Target: a mean nearest-neighbour distance of 2.172 Å within 0.020 Å, among 11 crystals of space group Imm2. Each candidate was calculated individually with LDA using GPAW. The mean atomic mass of each candidate, known beforehand, is listed below.

| candidate | mean atomic mass (u) |
|---|---|
| Ga2S3 | 47.1 |
| MgZn2Se3 | 65.3 |
| Al3Sb2P | 59.2 |
| Ga5As4P | 67.9 |
| MgZn2O3 | 33.8 |
| MgZn2Te3 | 89.6 |
| Si4GeC | 32.8 |
| AlCuPt | 95.2 |
| MgZn2S3 | 41.9 |
| Al2GaBi2P | 95.4 |
| ZnCdHgS3 | 79.1 |

The choice of candidates relied on earlier results for crystals of space group Imm2, in which the mean nearest-neighbour distance is mostly larger where the mean atomic mass is higher.

1. For Al2GaBi2P, the first candidate, the calculated mean nearest-neighbour distance is 2.480 Å.
2. Since the value exceeds the target, Al3Sb2P was taken next because of its lower mean atomic mass of 59.2 u. The result is 2.455 Å.
3. To lower the result, a candidate with a lower mean atomic mass was selected: Si4GeC, with 32.8 u. It gives 2.164 Å.

This crystal is the one sought, and the search ends after three runs.